Target: a mean nearest-neighbour distance of 2.383 Å for ThO2 (fluorite), within 0.002 Å. To get there, the shear strain between [001] and [110] is changed and each run is calculated in UPET with PET-MAD-S 1.6. We can set up runs at 0, +1.8, +3.6 and +5.4 % and at no other setting.

At +3.6 % the result is 2.396 Å.

The value is above the target. To learn the direction, +5.4 % is tried next and gives 2.383 Å.

With 2.383 Å at +5.4 %, the search ends.